**Search for a given minimum direct gap among crystals that contain fluorine**

The target is a minimum direct gap of 11.2 eV, within 0.2 eV, among 11 crystals that contain fluorine. Each candidate is calculated in turn with G0W0@PBEsol, using VASP. The crystal structures had been relaxed with PBEsol before these calculations. Each candidate's mean atomic mass, known beforehand, is given in the following table.

| candidate | mean atomic mass (u) |
|---|---|
| SrCdF4 (R-3m) | 46.0 |
| Na2CaOF2 (P4/mmm) | 23.3 |
| RbF (rock salt) | 52.2 |
| MgF2 (Pa-3) | 20.8 |
| BaClF (P4/nmm) | 63.9 |
| SrCaF4 (R-3m) | 33.9 |
| CdF2 (fluorite) | 50.1 |
| MgCd2F6 (P-3m1) | 40.3 |
| Li2ZrF6 (P-31m) | 24.3 |
| Pb2ClF3 (R3m) | 84.5 |
| LiF (rock salt) | 13.0 |

Among crystals that contain fluorine, a higher mean atomic mass has mostly gone with a smaller minimum direct gap in earlier results, and the search uses this to choose.

1. The search opens with Na2CaOF2, whose minimum direct gap comes out as 4.7 eV.
2. With the result too low, LiF is chosen for its lower mean atomic mass of 13.0 u. It returns 13.5 eV.
3. From a linear estimate the target lies near a mean atomic mass of 15.7 u. Among the candidates left, MgF2 at 20.8 u is closest. It returns 11.2 eV.

With this result, the crystal sought has been found, and the search stops after three runs.